Among 9 crystals that contain lead, we look for one with a longitudinal speed of sound of 3.482 km/s ± 0.050 km/s. Candidates are calculated one by one with MACE-MPA-0 in MACE.

Known beforehand is the mean atomic mass of every candidate:

| candidate | structure | mean atomic mass (u) |
|---|---|---|
| LuTaPb2O6 | R3 | 86.63 |
| ZnSnPb2Te4 | P2/m | 138.61 |
| GePb | zinc blende | 139.91 |
| Ge2PbC | R3m | 91.12 |
| Ti4Pt4SnPb3 | P-43m | 142.67 |
| Pb5Se4S | I4/mmm | 138.39 |
| GePb3C2 | C222_1 | 119.71 |
| SiSn2Pb | R3m | 118.18 |
| Au4PbBi | F-43m | 200.68 |

Earlier results for crystals that contain lead show that those with a higher mean atomic mass mostly have a lower longitudinal speed of sound. This guides the choice.

1. For ZnSnPb2Te4, the first candidate, the longitudinal speed of sound is 2.844 km/s.
2. The value falls short of the target, so the choice moves to a lower mean atomic mass. Ge2PbC (91.12 u) gives 3.477 km/s.

This is the crystal sought, and the search stops here after two runs.